**Looking among crystals of space group C2/c for a given band gap**

Aim: find which of 10 crystals of space group C2/c reaches a band gap of 4.121 eV, give or take 0.200 eV. Method PBEsol, program VASP, one crystal at a time.

I already have the mean atomic mass for each of them:

| candidate | mean atomic mass (u) |
|---|---|
| Cs3Bi2 | 163.3 |
| Na3Bi2 | 97.4 |
| K2Sb4S7 | 60.7 |
| TaPO5 | 41.7 |
| CdP2O6 | 30.0 |
| LiInW2O8 | 51.5 |
| Li5HfP3 | 34.0 |
| Zr2HfN3 | 67.2 |
| LiTaGeO5 | 42.6 |
| GdNbSe4 | 94.3 |

Among crystals of space group C2/c, a higher mean atomic mass has mostly gone with a smaller band gap in earlier results, so I let the mean atomic mass guide my choice.

1. Run 1 is Cs3Bi2, giving 0.000 eV.
2. Since the value is too low, I pick Zr2HfN3, whose mean atomic mass is lower at 67.2 u. Result: 0.000 eV.
3. Too low, so next a crystal with a lower mean atomic mass: CdP2O6, at 30.0 u. It gives 4.106 eV.

It matches 4.121 eV within the tolerance, so this is the crystal I wanted.